# Target electron affinity within films with (11-20) faces

Which of these 11 films with (11-20) faces has an electron affinity of 3.47 eV, give or take 0.06 eV? We work through them one by one with HSE03 runs in VASP 6.6.1. The structures used here were relaxed with PBEsol first. Each candidate's band gap is known from previous calculations and listed below.

| candidate | crystal structure | film | band gap (eV) |
|---|---|---|---|
| ScAlInN3(11-20) | P3m1 | 9.4 Å | 1.081 |
| Al4InP5(11-20) | R3m | 7.8 Å | 1.872 |
| Al3As2P(11-20) | P3m1 | 7.9 Å | 1.662 |
| Sc2Al3B5N10(11-20) | – | 7 Å, Sc at the surface | 2.176 |
| Cd2SeS(11-20) | – | 8 Å, Se at the surface | 2.603 |
| AlInP2(11-20) | R3m | 10.0 Å | 1.525 |
| Mg2BrCl3(11-20) | P-6m2 | 8.6 Å | 4.125 |
| Al4GaP5(11-20) | R3m | 7.7 Å | 1.853 |
| LiScS2(11-20) | P-6m2 | 17.4 Å | 2.024 |
| AgHF2(11-20) | R-3m | 9.3 Å | 3.490 |
| Zn2TeS(11-20) | P3m1 | 4.0 Å | 3.692 |

In earlier results for films with (11-20) faces, those with a larger band gap mostly showed a smaller electron affinity. So we lean on the band gap when choosing. The first run is Al3As2P(11-20), giving 4.19 eV. Too high, so we chose Cd2SeS(11-20), with a larger band gap of 2.603 eV. It gives 3.85 eV. The linear estimate points to a band gap of about 3.655 eV. Closest among the rest is Zn2TeS(11-20), with 3.692 eV. Result: 2.64 eV. That falls short. Trying a smaller band gap with AgHF2(11-20) (3.490 eV) gives 3.51 eV. So this crystal is the one the search was after. Done after four runs.